Among 8 crystals that contain copper, the aim is a minimum optical phonon frequency of 52.1 cm⁻¹ (tolerance 3.0 cm⁻¹). Candidates are calculated one by one using PBEsol in the unnamed code.

The table lists the bulk modulus for every candidate, taken from previous calculations.

```
candidate          bulk modulus (GPa)
CoCu (WC type)                    197
TlCu2BSe4 (I-4)                    72
InCuO2 (R-3m)                     135
Cu4Pt (Immm)                      189
Ta2CuIr (I4/mmm)                  245
Na2LiCuS2 (P-6m2)                  43
Al2CuAg (P4/mmm)                  112
InCuSe2 (P3m1)                     60
```

Among crystals that contain copper, previous calculations indicate that those with a higher bulk modulus tend to have a higher minimum optical phonon frequency. The search uses this trend.

Starting with Ta2CuIr, we obtain a minimum optical phonon frequency of 103.7 cm⁻¹. The value is too high. Next comes Al2CuAg, with a lower bulk modulus of 112 GPa, giving 75.5 cm⁻¹. To lower the result, the search moves to a lower bulk modulus with TlCu2BSe4 (72 GPa), which gives 51.1 cm⁻¹. This is the crystal sought, and the search ends after three runs.